Selecting from crystals that contain titanium by density

Which of 11 crystals that contain titanium has a density of 3.88 g/cm³? A deviation of up to 0.10 g/cm³ is accepted. The density is computed with r2SCAN+D3(BJ) in VASP, for one crystal after another. The following table lists the mean atomic mass of the candidates, which is already known.

```
candidate,mean atomic mass (u)
TiTe2 (CdI2 type),101.02
TiO2 (I4_1/amd),26.62
TiCd (P4/nmm),80.14
TiS2 (CdI2 type),37.33
TiO (NiAs type),31.93
BaTiO3 (R3m),46.64
TiAs (zinc blende),61.39
Ti2O (CdI2 type),37.24
TiAl (CsCl type),37.42
TiAl (WC type),37.42
TiO (CsCl type),31.93
```

Among crystals that contain titanium, a higher mean atomic mass mostly goes with a higher density. The search uses this to choose the next candidate.

The search begins with TiS2, which gives a density of 3.25 g/cm³.

The value falls short of the target. A crystal with a higher mean atomic mass is chosen next: BaTiO3, at 46.64 u. It gives 5.98 g/cm³.

The result lies above the target. The search moves to a lower mean atomic mass. The next candidate is TiAl (CsCl type), with 37.42 u. It yields 3.96 g/cm³.

This is the crystal the search was looking for. It was found after three runs.